The biaxial strain in the (001) plane at which HfGeO4 (Cmmm) reaches the minimum optical phonon frequency I was after

My question here is simple: what biaxial strain in the (001) plane brings the minimum optical phonon frequency of HfGeO4 (Cmmm) to 147.8 cm⁻¹, give or take 0.7 cm⁻¹? To find out, I ran r2SCAN calculations in VASP. I could only run the calculations at 0, +1, +2 and +3 %, so the answer has to come from those settings.

I started at 0 % and got 140.7 cm⁻¹. Because I had started at an extreme setting and fallen short, there was only one direction left to go. I moved to +1 % and obtained 146.2 cm⁻¹. I moved the right way but fell short, so next came +2 %, which gives 149.6 cm⁻¹. Neither +1 % nor +2 % comes close enough, even though these neighbouring settings bracket the target of 147.8 cm⁻¹. Of the two, +1 % gets nearer, with 146.2 cm⁻¹. Drawing a straight line between their results, I estimate the target would be reached at about +1.5 %.

Here is the full record of those runs, in the order they were made.

```
strain (%)  min. optical phonon at Γ (cm⁻¹)
0                                     140.7
1                                     146.2
2                                     149.6
```